### Which of the aluminium vacancies has the desired defect formation energy?

The question is which of 9 aluminium vacancies has a defect formation energy of 3.367 eV, within 0.300 eV. The defect formation energy was calculated for one candidate at a time, with SevenNet-0+D3(BJ) in SevenNet. Earlier calculations provide the outward shift of the neighbours for every candidate, as shown in the following table.

```
candidate  crystal structure                                                                   defect  mean outward shift of neighbours (Å)
Al2InAsP2               P3m1                      Al vacancy (next to 1 As and 3 P), cell of 23 atoms                                  −0.2
Al3NO3                  R-3m                       Al vacancy (next to 1 N and 3 O), cell of 27 atoms                                   0.1
LiAlSe2                 R-3m                                             Al vacancy, cell of 27 atoms                                   0.1
AlInO3              P6_3/mmc                                             Al vacancy, cell of 29 atoms                                   0.2
YSc2AlN4                 R3m                                             Al vacancy, cell of 31 atoms                                   0.1
ZnAl2S4               spinel                                             Al vacancy, cell of 27 atoms                                   0.0
Al2In3P5                Imm2                                             Al vacancy, cell of 29 atoms                                  −0.3
AlGa2N3                 P3m1                               Al vacancy (site 2 of 2), cell of 47 atoms                                   0.3
AlGaCu2O4               C2/m  Al vacancy, +2.4% biaxial strain in the (10-10) plane, cell of 31 atoms                                   0.2
```

The choice of the next candidate is guided by earlier results for aluminium vacancies, in which a larger outward shift of the neighbours mostly coincided with a higher defect formation energy. For the first candidate, the Al vacancy in AlGa2N3, the defect formation energy comes out as 9.539 eV. That is too high, so the next candidate should have a smaller outward shift of the neighbours: the Al vacancy in ZnAl2S4, at 0.0 Å. It gave 5.603 eV. A linear estimate from the last two points places the target near an outward shift of the neighbours of −0.2 Å. The closest remaining candidate is the Al vacancy in Al2InAsP2, at −0.2 Å, which yielded 3.090 eV. This crystal is therefore the one that was sought.